Tuning the volume per atom of Al2GaN3 (P-3m1) through the biaxial strain in the (0001) plane

Using SevenNet-l3i5 in SevenNet 0.13.0, we search for the biaxial strain in the (0001) plane that gives Al2GaN3 (P-3m1) a volume per atom of 9.18 Å³, within 0.03 Å³. The choice is limited to -1.2, 0, +1.2 and +2.4 %, because runs were possible only at these settings.

A first run at 0 % results in 8.84 Å³. Up to this point the value was too low. It is known that stretching a crystal usually gives it more volume, so the search moved to +2.4 % and obtained 9.19 Å³. This is within the tolerance, so the search ended after two runs. Exactly 9.18 Å³ would lie at about +2.33 %, based on interpolation between the runs.